Task: find the biaxial strain in the (0001) plane that gives Ga2PN (P3m1) a density of 4.870 g/cm³, within 0.020 g/cm³. The answer comes from PET-OMat-S calculations done in UPET. The available settings are -4.5, -3, -1.5 and 0 %, and no others can be run.

The first run, at −3 %, gives 4.970 g/cm³. So far the result is too high. It is known that stretching a crystal usually lowers its density. This points to −1.5 % as the next setting, which gives 4.860 g/cm³. That meets the target within the tolerance, so the search finishes with two runs.